At what pressure does the density of CoPt (P4/mmm) come to 15.89 g/cm³, within 0.06 g/cm³? This is settled by calculations with the unnamed code using PBE. Because runs can be performed only at -2, -1, 0, 0.9, 2.1, 4.5, 9, 15, 22.5 and 30 GPa, the discussion that follows is confined to these settings.

The first run, at 0 GPa, gives 15.60 g/cm³.
The result so far was too low, and since pressure raises the density, the next run used 15 GPa, which gave 16.55 g/cm³.
A linear estimate based on the two latest runs gives roughly 4.58 GPa, and the calculation at the closest available setting, 4.5 GPa, returns 15.90 g/cm³.
This value is within the tolerance of the target, so no further runs were needed, and the search was complete after three runs.